The aim is to find, among 11 crystals that contain aluminium, a crystal with an isotopically pure lattice thermal conductivity at 300 K of 51 W/(m K), to within 5 W/(m K). Each candidate is calculated in turn with PET-OMAD-S in UPET. Earlier calculations give the transverse speed of sound of each candidate:

| candidate | transverse speed of sound (km/s) |
|---|---|
| AlIn3P4 (P3m1) | 2.735 |
| Sc2AlInN4 (R-3m) | 4.578 |
| AlIn2As3 (P3m1) | 2.325 |
| AlN (R3m) | 5.969 |
| Al2In2BiAs3 (Amm2) | 2.051 |
| AlBN2 (P-4m2) | 7.012 |
| AlIn4N5 (R3m) | 2.939 |
| AlIn4Sb5 (R3m) | 1.994 |
| ScAl2Ga3N6 (P-4m2) | 4.087 |
| AlB3N4 (P-43m) | 8.144 |
| MgAl2GeN4 (I-4) | 5.054 |

Guide for the choice: in earlier results for crystals that contain aluminium, crystals with a higher transverse speed of sound have mostly had a higher isotopically pure lattice thermal conductivity at 300 K.

I start with ScAl2Ga3N6, which gives 71 W/(m K). Above the target, so the next candidate should have a lower transverse speed of sound. AlIn3P4, at 2.735 km/s, gives 30 W/(m K). Drawing a straight line through the last two points, I expect the target at a transverse speed of sound of roughly 3.427 km/s. I pick AlIn4N5 (2.939 km/s) and get 48 W/(m K). This is the crystal I was looking for, so the search ends here.